For Ru2Si (Pnma), we look for the biaxial strain in the (100) plane that gives a density of 9.433 g/cm³ (within 0.010 g/cm³). Calculations with PET-OMat-S in UPET will tell us. We can only run the calculation at a fixed set of settings. These are -1, 0, +1 and +2 %.

We start at 0 %. The result is 9.622 g/cm³.

We are too high at the moment. Recall that stretching a crystal usually lowers its density. This points us to +1 %, which gives 9.526 g/cm³.

A linear estimate from the last two runs puts the target near +2.0 %. We take the closest setting we have, +2 %. The result is 9.429 g/cm³.

That is within the tolerance, so the search ends.

For reference, the next table repeats each run from the text above, in the sequence in which the runs were carried out.

| strain (%) | density (g/cm³) |
|---|---|
| 0 | 9.622 |
| 1 | 9.526 |
| 2 | 9.429 |